The aim is to determine at which biaxial strain in the (001) plane the band gap of GaHO2 (Pmn2_1) reaches 3.566 eV, within 0.030 eV. This is addressed with calculations at the PBEsol level in the unnamed code. Calculations are available only at -1, 0, +1 and +2 %.

Initially, a run is made at 0 %. It returns 3.384 eV.

The value is lower than the target. To establish which way to proceed, a second calculation is performed at +1 %, which yields 3.196 eV.

A straight line through the last two runs reaches the target at about -1.0 %. The nearest available setting lies at -1 %, where the result is 3.554 eV.

This satisfies the tolerance. The search therefore ends, having required three runs in total.